Setting the ionisation energy of SiC (zinc blende) through the thickness of a hydrogen-capped film with (110) faces

The task is to find the thickness of a hydrogen-capped film with (110) faces at which SiC (zinc blende) has an ionisation energy of 5.150 eV, within 0.005 eV. I use PBEsol calculations in VASP for it. Keep in mind that the setup allows 6.2, 9.3, 12.3 and 15.4 Å and nothing else.

Starting at 15.4 Å, I get a value of 5.059 eV. A value below the target came from the very first run, which used an extreme setting. Only the settings on the opposite side are left, and 9.3 Å is tried next, giving 5.088 eV. That is the right direction, but not yet far enough. At 6.2 Å, further on, I get 5.152 eV. That is within the tolerance, and the search stops here.